This record addresses the following question: at which strain along [001] under uniaxial stress does the volume per atom of SiCO4 (C222_1) reach 10.19 Å³, within 0.01 Å³? The answer is determined by calculations with PBEsol in VASP. Calculations are available only at the following settings: -3.6, -2.4, -1.2 and 0 %.

The first run, at -3.6 %, gives 9.93 Å³.
As stretching a crystal usually gives it more volume, and the value obtained so far was too low, the search continued with -2.4 %. The result was 10.02 Å³.
A straight line through the last two runs reaches the target at about -0.1 %. The nearest available setting is 0 %, which gives 10.20 Å³.
The search therefore ends, having required three runs in total.